**Films with (11-20) faces: search by ionisation energy**

This search goes through 12 films with (11-20) faces until one reaches an ionisation energy of 5.25 eV within 0.10 eV. Calculations use HSE06@PBE in GPAW, one candidate at a time. Structures come from an earlier relaxation with PBE. The table lists the band gap of each candidate, taken from earlier calculations.

| candidate | crystal structure | film | band gap (eV) |
|---|---|---|---|
| Ba2SO(11-20) | P3m1 | 6.9 Å | 2.998 |
| Mg3ZnO4(11-20) | P3m1 | 6.6 Å | 4.042 |
| SiSnC2(11-20) | P3m1 | 8.4 Å | 1.012 |
| MgZn3O4(11-20) | P3m1 | 4.9 Å | 3.570 |
| Mg2Cd2TeSe3(11-20) | P3m1 | 11.0 Å | 2.426 |
| GaAlP2(11-20) | R3m | 11.7 Å | 1.922 |
| KNaCl2(11-20) | R-3m | 4.3 Å | 5.817 |
| MgZnCdO3(11-20) | P3m1 | 10.1 Å | 2.472 |
| CdMoSnO6(11-20) | P312 | 8.0 Å | 3.496 |
| AlGa2P3(11-20) | P3m1 | 7.8 Å | 2.040 |
| BaCO3(11-20) | R3m | 10.8 Å | 5.552 |
| Li4CdP2(11-20) | R-3m | 10.9 Å | 1.457 |

In earlier results for films with (11-20) faces, the ionisation energy is mostly higher where the band gap is larger. The search relies on this within these crystals.

1. The first candidate is GaAlP2(11-20), with an ionisation energy of 5.98 eV.
2. Too high. The next candidate, SiSnC2(11-20), has a smaller band gap of 1.012 eV and gives 5.30 eV.

This crystal matches the target of 5.25 eV, and the search ends after two runs.